For AlB3N4 (Imm2), the pressure is adjusted until the lattice parameter b comes to 11.6040 Å, within 0.0400 Å. The lattice parameter b is calculated with revPBE+D3 in SIESTA 5.4.2. Runs are available only at 0, 1.5, 3 and 4.5 GPa.

The first run, at 0 GPa, gives 12.2156 Å. So far the result is too high. Because pressure usually shortens the lattice parameters, the search moved to 1.5 GPa. That run gave 11.8849 Å. A linear estimate from the last two runs puts the target near 2.8 GPa. The closest setting is 3 GPa, which gives 11.6318 Å. No further runs are needed. The tolerance is met.